**Selecting one of the films that contain gallium by its band gap**

This section looks for a band gap of 1.0 eV among 10 films that contain gallium, with a tolerance of 0.1 eV. Calculations use PBEsol in the unnamed code and are done one by one.

The table below lists the mean nearest-neighbour distance of each candidate from earlier calculations.

<table>
<tr><th>candidate</th><th>crystal structure</th><th>film</th><th>mean nearest-neighbour distance (Å)</th></tr>
<tr><td>Al2GaAs2P(11-20)</td><td>P3m1</td><td>4.0 Å</td><td>2.349</td></tr>
<tr><td>GaInN2(010)</td><td>Cm</td><td>5.0 Å</td><td>1.947</td></tr>
<tr><td>Al3GaB2N6(10-10)</td><td>–</td><td>9 Å, B at the surface</td><td>1.702</td></tr>
<tr><td>Al2GaBSb2As2(010)</td><td>Cm</td><td>4.0 Å</td><td>2.268</td></tr>
<tr><td>Ga10Hg5Se6S4(010)</td><td>–</td><td>9 Å, S at the surface</td><td>2.476</td></tr>
<tr><td>GaIn3As4(010)</td><td>Cm</td><td>6.3 Å</td><td>2.542</td></tr>
<tr><td>GaInSb2(010)</td><td>Cm</td><td>5.7 Å</td><td>2.904</td></tr>
<tr><td>GaIn2P3(11-20)</td><td>P3m1</td><td>10.1 Å</td><td>2.432</td></tr>
<tr><td>GaAlN2(100)</td><td>P-4m2</td><td>11.0 Å</td><td>1.880</td></tr>
<tr><td>GaCuO2(11-20)</td><td>R-3m</td><td>4.5 Å</td><td>1.839</td></tr>
</table>

The choice is guided by earlier results for films that contain gallium. In these, the band gap is mostly smaller where the mean nearest-neighbour distance is larger.

First candidate: GaAlN2(100). Result: 2.0 eV.

To bring the value down, a crystal with a larger mean nearest-neighbour distance is chosen. This is Al2GaBSb2As2(010) (2.268 Å), which gives 1.3 eV.

Linear estimate: a mean nearest-neighbour distance of about 2.434 Å. Nearest candidate left: GaIn2P3(11-20), with 2.432 Å. Result: 1.0 eV.

This crystal matches the target. No further candidates are needed.